Searching lead-doped crystals for a chosen change in volume per atom

Among 11 lead-doped crystals, we calculate the change in volume per atom of one candidate at a time with CHGNet 0.3.0 in the chgnet package, looking for one within 0.20 % of 6.67 %.

Previous calculations provide a starting point: the distance to the site's neighbours of each candidate, shown here.

<table>
<tr><th>candidate</th><th>crystal structure</th><th>defect</th><th>mean distance to neighbours (Å)</th></tr>
<tr><td>ScGaIn2O6</td><td>R3</td><td>Pb-doped, cell of 40 atoms</td><td>2.30</td></tr>
<tr><td>Tl3Br2Cl</td><td>P-6m2</td><td>Pb-doped, −2.4% biaxial strain in the (0001) plane, cell of 24 atoms</td><td>3.11</td></tr>
<tr><td>LiVNiO4</td><td>Cmcm</td><td>Pb-doped, cell of 28 atoms</td><td>2.42</td></tr>
<tr><td>CuBC4N4</td><td>P-43m</td><td>Pb-doped, cell of 40 atoms</td><td>2.54</td></tr>
<tr><td>GaInCu2Te4</td><td>I-4</td><td>Pb-doped, cell of 32 atoms</td><td>3.07</td></tr>
<tr><td>Al2GaIn2P5</td><td>Cm</td><td>Pb-doped, cell of 30 atoms</td><td>2.70</td></tr>
<tr><td>CuAuO</td><td>Cmme</td><td>Pb-doped, cell of 24 atoms</td><td>2.44</td></tr>
<tr><td>NaTiO2</td><td>R3m</td><td>Pb-doped, cell of 28 atoms</td><td>2.51</td></tr>
<tr><td>Li3Al2GaO6</td><td>C2/m</td><td>Pb-doped, cell of 36 atoms</td><td>2.27</td></tr>
<tr><td>GaInAsP</td><td>R3m</td><td>Pb-doped, cell of 28 atoms</td><td>2.78</td></tr>
<tr><td>ScInN2</td><td>P3m1</td><td>Pb-doped, cell of 36 atoms</td><td>2.57</td></tr>
</table>

Past results for lead-doped crystals point the way, since a larger distance to the site's neighbours in these crystals has mostly come with a smaller change in volume per atom.

1. We start with Pb-doped CuBC4N4, which comes out at 4.87 %.
2. The value lies below the target. A crystal with a smaller distance to the site's neighbours should help, so Pb-doped ScGaIn2O6 (2.30 Å) is next, giving 3.25 %.
3. So Pb-doped ScGaIn2O6 went the wrong way. The rule of thumb does not always hold, and the distance to the site's neighbours is only part of the picture. Since the value falls short, we look for a smaller distance to the site's neighbours and choose Pb-doped Li3Al2GaO6, with 2.27 Å. Its result is 6.70 %.

With this result, the search is over: this is the crystal we wanted, found after three runs.